Finding the share of Zr replaced by Hf that gives Zr2CN (C2/m) a chosen density

At what share of Zr replaced by Hf does the density of Zr2CN (C2/m) reach 13.0 g/cm³, to within 0.2 g/cm³? We answer this with LDA calculations in VASP 6.6.1. Since calculations could be done at 0, 33.3, 66.7, 83.3 and 100 % only, the question must be answered among these values.

The first run, at 83.3 %, gives 12.6 g/cm³. The value is below the target. With only one point we cannot tell the direction, so we try 100 % as well, which gives 13.7 g/cm³. The target of 13.0 g/cm³ lies between the results for 83.3 % and 100 %, which are neighbouring settings, but neither result is within the tolerance. The closer of the two is 83.3 %, at 12.6 g/cm³. A straight line between them would reach the target at about 89 %.